The task is to find an electron affinity of 1.4 eV, within 0.2 eV, among 11 films with (001) faces. Candidates are calculated one at a time using PBE in GPAW.

Earlier calculations already provide the mean nearest-neighbour distance for every candidate, listed here.

```
candidate,crystal structure,film,mean nearest-neighbour distance (Å)
MgC2(001),I4/mmm,11.3 Å,1.5718
CuAgF4(001),P2_1/c,5.7 Å,1.9029
BaAg2SnS4(001),I222,8.3 Å,2.5355
AgBr(001),rock salt,5.8 Å,2.8148
Mg2ZnO3(001),Immm,9.1 Å,2.0491
CsAlBr4(001),Pnma,5.1 Å,2.5814
CsBSe3(001),P2_1/c,12.2 Å,2.3699
ScN(001),rock salt,4.5 Å,2.1323
Si2Sn3O10(001),–,"8 Å, Si at the surface",1.8316
MgO(001),rock salt,8.5 Å,2.1174
KNaTe(001),Pnma,4.7 Å,3.1355
```

In earlier results for films with (001) faces, the mean nearest-neighbour distance and the electron affinity mostly moved in opposite directions, with a larger mean nearest-neighbour distance matching a smaller electron affinity. This informs which candidate comes next.

1. We begin with CsAlBr4(001), which gives 2.3 eV.
2. Since the value is above the target, we turn to AgBr(001), with a larger mean nearest-neighbour distance of 2.8148 Å. It returns 4.5 eV.
3. Against the rule of thumb, AgBr(001) took the value further from the target. The mean nearest-neighbour distance alone does not decide the outcome, and we go on. To bring the value down, the next candidate has a larger mean nearest-neighbour distance. This is KNaTe(001) at 3.1355 Å, giving 1.3 eV.

This is within the tolerance, so this crystal is the one sought.